# A screen of crystals with the hcp structure by density of states near the Fermi level

Here the question is which of 8 crystals with the hcp structure gives a density of states near the Fermi level of 0.399 states/eV per atom. A deviation of 0.009 states/eV per atom is allowed. The density of states near the Fermi level is calculated candidate by candidate, using PBE+D3(BJ) in VASP. We start from known values. Earlier calculations give the volume per atom of all candidates, listed here.

| candidate | volume per atom (Å³) |
|---|---|
| Bi | 30.21 |
| Al | 15.92 |
| Li | 18.17 |
| Ag | 16.93 |
| Tl | 29.59 |
| Sn | 26.52 |
| Cd | 21.25 |
| Mg | 21.63 |

For crystals with the hcp structure, earlier results link two properties. When the volume per atom is larger, the density of states near the Fermi level is mostly higher. The search follows this trend.

The search begins with Tl. The density of states near the Fermi level is 0.423 states/eV per atom.

This lies above the target. A smaller volume per atom should help. Sn is taken next, with a volume per atom of 26.52 Å³. The result is 0.517 states/eV per atom.

This step went the wrong way. Sn was chosen for its volume per atom, but the result moved away. The volume per atom alone does not decide. The search continues. As the value is too high, Cd is calculated next, its volume per atom being smaller at 21.25 Å³. The result is 0.302 states/eV per atom.

Too low. The next candidate needs a larger volume per atom. That is Mg, at 21.63 Å³. Its result is 0.391 states/eV per atom.

This crystal meets the target of 0.399 states/eV per atom. The search is complete.